Target: a minimum direct gap of 3.58 eV ± 0.01 eV for Li2S (antifluorite), by adjusting the thickness of a film with (111) faces. Calculations: PW91, FLEUR. All calculations start from structures relaxed with PBE. Settings available for runs: 6.6, 9.9, 13.2 and 16.5 Å. Intermediate values are not covered.

The search begins at 13.2 Å, with a result of 3.65 eV. The result lies above the target. To find the direction, a second run at 9.9 Å follows, giving 3.63 eV. Still short of the target, so we continue in the same direction to 6.6 Å and get 3.58 eV. With this result inside the tolerance, the search is complete.